A wanted maximum zone-centre phonon frequency without LO shift sought among crystals that contain magnesium

The search concerns 11 crystals that contain magnesium, of which one with a maximum zone-centre phonon frequency without LO shift of 567.2 cm⁻¹ (within 20.0 cm⁻¹) is wanted. Each maximum zone-centre phonon frequency without LO shift is calculated separately with PBEsol in the unnamed plane-wave code. The table below lists the bulk modulus of the candidates as known from earlier calculations.

<table>
<tr><th>candidate</th><th>structure</th><th>bulk modulus (GPa)</th></tr>
<tr><td>MgCl2</td><td>Pnnm</td><td>36.63</td></tr>
<tr><td>MgGePN</td><td>P3m1</td><td>81.62</td></tr>
<tr><td>Mg2TaPt3</td><td>P4/mmm</td><td>162.48</td></tr>
<tr><td>MgIn2O4</td><td>spinel</td><td>140.95</td></tr>
<tr><td>Mg2Pd3O8</td><td>P6_3mc</td><td>135.52</td></tr>
<tr><td>Mg2Cd3Te3Se2</td><td>Cm</td><td>42.45</td></tr>
<tr><td>La6MgAl</td><td>P4/mmm</td><td>38.21</td></tr>
<tr><td>MgCdHg3Te5</td><td>Imm2</td><td>40.26</td></tr>
<tr><td>MgHfSi</td><td>P6_3/mmc</td><td>106.52</td></tr>
<tr><td>MgAg2GeSe2S2</td><td>Fmm2</td><td>59.22</td></tr>
<tr><td>MgO</td><td>zinc blende</td><td>119.52</td></tr>
</table>

It is known from earlier results for crystals that contain magnesium that the maximum zone-centre phonon frequency without LO shift is mostly higher when the bulk modulus is higher. The search is directed accordingly.

For MgAg2GeSe2S2, taken first, the maximum zone-centre phonon frequency without LO shift is found to be 341.1 cm⁻¹.

The result falls short of the target, and a candidate with a higher bulk modulus is therefore chosen, namely MgO (119.52 GPa). It yields 495.0 cm⁻¹.

With a straight line through the last two results, the target is placed at a bulk modulus of about 147.81 GPa. Of the candidates left, MgIn2O4 is nearest, at 140.95 GPa, and the result is 578.3 cm⁻¹.

This crystal matches the target of 567.2 cm⁻¹, and the search is stopped.